The search covers 10 crystals of space group P2/m, with a volume per atom of 19.702 Å³, within 0.400 Å³, as the aim. One candidate at a time is calculated with PET-OMat-S in UPET. The candidates and their known mean atomic mass are these:

```
candidate     mean atomic mass (u)
SrYbMg4Sb4                    84.5
W2Si3Ge                       87.4
NaScZn4N4                     38.5
Cu2Au3Pd2Si3                 101.5
Fe2CoPd                       69.3
WMo7                         106.9
AlCo                          43.0
Hf3GeO8                       61.3
ScAl2InN4                     33.7
Li3CuB4C4                     14.6
```

In crystals of space group P2/m, as earlier results show, the volume per atom mostly rises with the mean atomic mass, being larger where the mean atomic mass is higher, and the choice follows this. First, NaScZn4N4 is calculated, giving 11.806 Å³. Since the result is too low, SrYbMg4Sb4 is taken next, with its higher mean atomic mass of 84.5 u. It gives 28.739 Å³. A linear estimate from the last two results places the target near a mean atomic mass of 60.0 u. The closest remaining candidate is Hf3GeO8 (61.3 u), which gives 11.973 Å³. The last two results, joined by a straight line, point to a mean atomic mass of about 72.0 u. Of the remaining crystals, Fe2CoPd, with 69.3 u, is closest and gives 12.610 Å³. The results so far, together with the rule that guided the search, place the mean atomic mass of the wanted crystal between 69.3 u and 84.5 u, yet no untried candidate falls in that interval. The closest result, 12.610 Å³, belongs to Fe2CoPd, and the search ends here after four runs.